For WMoTe4 (P-6m2), the biaxial strain in the (0001) plane is sought at which the band gap amounts to 0.708 eV, with a tolerance of 0.006 eV. Calculations with rev-vdW-DF2 in VASP serve to find it. The settings open to calculation are restricted to -2.4, -1.6, -0.8 and 0 %.

The first run, at 0 %, gives 0.744 eV. A value that is too high was obtained in the first run, which used the end point of the range of settings. The remaining settings all lie on one side of it, and -1.6 % is taken next. It gives 0.669 eV. From a straight line through the two most recent results, the target is expected at about -0.77 %. At -0.8 %, the closest setting available, 0.706 eV is obtained. The tolerance is thereby met, and no further runs are needed.